So here's the problem: of 8 crystals of three elements, which one has a minimum direct gap of 0.6 eV, to within 0.1 eV? We'll compute the minimum direct gap one candidate at a time, with PBE in VASP. From earlier calculations, we already know the mean nearest-neighbour distance of each candidate:

```
candidate	mean nearest-neighbour distance (Å)
AlBP2 (P-4m2)	2.1257
Al4As3P (P-43m)	2.4343
GeSiO3 (Amm2)	1.7659
Al4As3P (P3m1)	2.4424
Sr3SnSe (P3m1)	3.2218
Ga2AsP (P-4m2)	2.4207
Al2InP3 (Cmc2_1)	2.4113
CaSeO4 (F-43m)	1.9037
```

So for crystals of three elements, the earlier results suggest a rule: when the mean nearest-neighbour distance is larger, the minimum direct gap is mostly smaller. We use that to pick candidates.

We start with Al4As3P (P3m1), and its minimum direct gap comes out at 1.7 eV.

Since that's too high, we look for a larger mean nearest-neighbour distance. For Sr3SnSe the mean nearest-neighbour distance is 3.2218 Å, and the result is 0.6 eV.

This result falls within the tolerance, which makes this crystal the one being looked for.